# Finding the strain along [0001] under uniaxial stress that gives YSc2InN4 (R-3m) the wanted density

What we want is the strain along [0001] under uniaxial stress at which YSc2InN4 (R-3m) has a density of 5.99 g/cm³, give or take 0.01 g/cm³. To find it, we run PBEsol calculations in VASP 6.6.1. The runs available to us cover -3.6, -2.4, -1.2 and 0 %, and nothing in between.

The first run, at 0 %, gives 5.90 g/cm³.

We are too low at this point. The physics helps here: stretching a crystal usually lowers its density. So we move to −1.2 %, and that gives 5.94 g/cm³.

Put a straight line through the last two results and it crosses the target around −2.7 %. The closest setting on offer is −2.4 %, which gives 5.98 g/cm³.

So we are within the tolerance of the target and can stop here.